### How strain along [001] under uniaxial stress controls the uniaxial stress of Al (fcc)

The task: find the strain along [001] under uniaxial stress at which the uniaxial stress of Al (fcc) comes to -1.181 GPa, within 0.100 GPa. The runs use vdW-DF in SIESTA. For this search, the available settings are -2, -1, +1 and +2 %. Values in between cannot be calculated.

Run one is at +2 %. It yields 1.446 GPa.

We know that more stretching needs more tensile stress. The current value is too high. This points to -1 % as the next setting. The result is -1.118 GPa.

It meets the tolerance. In total the search took two runs.